## Reaching a target ionisation energy in Ge3Sn (P-3m1) by varying the thickness of a hydrogen-capped film with (10-10) faces

Goal: an ionisation energy of 4.03 eV for Ge3Sn (P-3m1), within 0.03 eV, by choosing the thickness of a hydrogen-capped film with (10-10) faces. Method: LDA, run in CP2K 2026.2. Structure relaxation was done separately, with r2SCAN. Runs are available only at 3.6, 7.2, 10.8 and 14.4 Å.

The search starts at 3.6 Å, which gives 4.54 eV.

The search starts at the edge of the range of settings. That first value is already too high. So every remaining candidate lies on one side. Next comes 7.2 Å. The result is 4.18 eV.

The value moved toward the target but did not reach it. We continue to 10.8 Å, which gives 4.03 eV.

This falls within the tolerance. No further runs are needed.